Out of 10 crystals that contain strontium, I want one whose shear modulus comes to 45.6 GPa within 3.0 GPa. The calculations use PBEsol in VASP 6.6.1, and I do them for one candidate at a time. The candidates and their formation energies, taken from earlier calculations, are listed below.

```
candidate,formation energy (eV/atom)
SrCu2O2 (I4_1/amd),-1.424
SrGeO3 (cubic perovskite),-2.352
SrLi2Ga2 (I4/mmm),-0.298
Sr2HfSnO6 (C2/m),-2.943
SrSb2O6 (P-31m),-2.018
BaSrO2 (P4/mmm),-2.638
Sr2CaTe3 (P-3m1),-1.703
BaSrHf2O6 (I-42m),-3.488
BaNaSrClO6 (F-43m),-1.384
BaSr2CaSb2O (I4mm),-1.610
```

Earlier results for crystals that contain strontium show that those with a higher formation energy mostly have a lower shear modulus. This relation guides the choice among the candidates.

First run: SrLi2Ga2, giving 19.1 GPa.

That is too low, so the next candidate should have a lower formation energy. I chose SrCu2O2, whose formation energy is -1.424 eV/atom. It gives 28.9 GPa.

From the last two runs, a straight line reaches the target at a formation energy of about -3.343 eV/atom. I took BaSrHf2O6 (-3.488 eV/atom), the nearest one left, and got 101.1 GPa.

A linear estimate from the last two results points to a formation energy near -1.901 eV/atom. The closest remaining crystal is SrSb2O6, at -2.018 eV/atom, which gives 47.7 GPa.

This crystal meets the criterion, so I stopped after four runs.